Search among 9 boron-doped crystals that contain oxygen for a change in volume per atom of -1.9 % within 0.4 %, calculating one candidate at a time with MACE-MPA-0 in MACE.

From earlier calculations, the candidates have the following distances to the site's neighbours.

```
candidate	crystal structure	defect	mean distance to neighbours (Å)
HfSi2SnO8	I-4m2	B-doped, cell of 36 atoms	1.518
SiO2	P4_12_12	B-doped, cell of 24 atoms	1.469
Si3SnO8	C2/m	B-doped, cell of 36 atoms	2.026
LiNbO3	R3c	B-doped, cell of 40 atoms	2.180
TiSiO4	P321	B-doped, cell of 36 atoms	1.467
SiCO4	C222_1	B-doped, cell of 24 atoms	1.480
ScGaSiGeO7	P1	B-doped, cell of 44 atoms	1.502
Zn2SiO4	I-42d	B-doped, cell of 28 atoms	1.507
Mg6SnPbO2	Fm-3m	B-doped, cell of 30 atoms	2.283
```

Among boron-doped crystals that contain oxygen, a larger distance to the site's neighbours has mostly gone with a larger change in volume per atom in earlier results. The choice follows this.

Beginning with B-doped TiSiO4, the result is -3.4 %. The result is too low, so B-doped HfSi2SnO8 follows, its distance to the site's neighbours larger at 1.518 Å. Result -2.0 %. This is the crystal sought, found after two runs.